**Pressure as a control parameter for the density of Sc2SeS2 (I-4m2)**

The question addressed here is the pressure needed for the density of Sc2SeS2 (I-4m2) to reach 3.34 g/cm³ within 0.01 g/cm³. It is answered by WC calculations run in SIESTA 5.4.2. Calculations are available only at 0, 1.5, 3 and 6 GPa.

The initial run is made at 0 GPa and gives 3.27 g/cm³. It is known that pressure raises the density. Given a result that is too low, the search continued with 3 GPa, which gave 3.40 g/cm³.

A straight line through the last two runs reaches the target at about 1.6 GPa. The nearest available setting is 1.5 GPa, which gives 3.34 g/cm³. This meets the target 3.34 g/cm³ within the tolerance, and no further run is needed.